# Screening of films with (010) faces for a target net spin moment per atom

The task was to find which of 13 films with (010) faces had a net spin moment per atom of 1.786 μB, within 0.090 μB. The net spin moment per atom was calculated with PBE in SIESTA for one candidate at a time.

The following table gives the density of states near the Fermi level of the candidates, which had been calculated earlier.

```
candidate	crystal structure	film	DOS within 0.2 eV of the Fermi level (states/eV per atom)
Fe2NiPt(010)	C2/m	8.0 Å	1.0
Fe5Ni(010)	Cmmm	18.1 Å	0.9
TiTaO4(010)	Cmmm	13.6 Å	0.4
TaVO4(010)	Cmmm	6.7 Å	0.5
Zr2VCoH6(010)	Amm2	7.2 Å	0.5
Fe3CoNiPt(010)	Amm2	7.4 Å	1.1
FeNi(010)	Cmmm	16.1 Å	0.8
FeCoB2(010)	Amm2	7.2 Å	0.9
FeCo(010)	Amm2	8.0 Å	0.9
CoNi2Pd(010)	C2/m	7.8 Å	1.4
CoNi2Ge3(010)	–	10 Å, Co at the surface	0.6
Co3NiCu(010)	Imm2	3.5 Å	1.3
FeNiB2(010)	Amm2	4.4 Å	0.7
```

Since earlier results for films with (010) faces mostly paired a higher density of states near the Fermi level with a larger net spin moment per atom, this was used to decide which candidate to try.

The first calculation was for Zr2VCoH6(010), and the result was 0.140 μB.

Since the result was below the target, I moved to a higher density of states near the Fermi level and took Fe3CoNiPt(010) (1.1 states/eV per atom). This gave 1.905 μB.

A linear estimate from the last two results placed the target at a density of states near the Fermi level of about 1.1 states/eV per atom. The nearest candidate left was Fe2NiPt(010) (1.0 states/eV per atom), which gave 1.732 μB.

This crystal was therefore the one sought, found after three runs.